Adjusting share of N replaced by P to reach a chosen density in AlGa2N3 (I-4m2)

Goal: a density of 4.30 g/cm³ (tolerance 0.08 g/cm³) for AlGa2N3 (I-4m2), by adjusting the share of N replaced by P. Method: PBEsol in the unnamed plane-wave code. Calculations can be carried out at 0, 16.7, 50, 83.3 and 100 % and at no other setting.

The first run, at 83.3 %, gave 3.79 g/cm³. With the value too low and only one run done, I chose 100 % as a probe. It gave 3.55 g/cm³. The linear estimate from the two latest runs is 48 %. Taking the nearest setting, 50 %, I obtained 4.31 g/cm³. The result lies within the tolerance of the target, so no further runs are needed.